Which of 13 crystals of space group Cm has a band gap of 0.862 eV, within 0.060 eV? We calculate the band gap with vdW-DF-cx in SIESTA, one candidate at a time. Our starting point is the mean atomic mass of each candidate, listed below.

<table>
<tr><th>candidate</th><th>mean atomic mass (u)</th></tr>
<tr><td>CaSn3O4</td><td>58</td></tr>
<tr><td>WMoS4</td><td>68</td></tr>
<tr><td>Cd3TeSeS</td><td>96</td></tr>
<tr><td>TaW3TeS7</td><td>90</td></tr>
<tr><td>VAlAs2I2</td><td>80</td></tr>
<tr><td>W2SeS3</td><td>90</td></tr>
<tr><td>VGaAs2I2</td><td>87</td></tr>
<tr><td>Mg2ZnCdS4</td><td>44</td></tr>
<tr><td>AlB2N3</td><td>15</td></tr>
<tr><td>VInAs2I2</td><td>95</td></tr>
<tr><td>Mo2SeS3</td><td>61</td></tr>
<tr><td>GeSnSe2</td><td>87</td></tr>
<tr><td>Ge2Pb2Se7S</td><td>95</td></tr>
</table>

For crystals of space group Cm, earlier results link a higher mean atomic mass to a smaller band gap in most cases. We let this steer the search. We begin the search with GeSnSe2 and obtain 0.194 eV. The result falls short, so we pick WMoS4, whose mean atomic mass is lower at 68 u. We obtain 0.886 eV. So this is the crystal we want. The search takes two runs in total.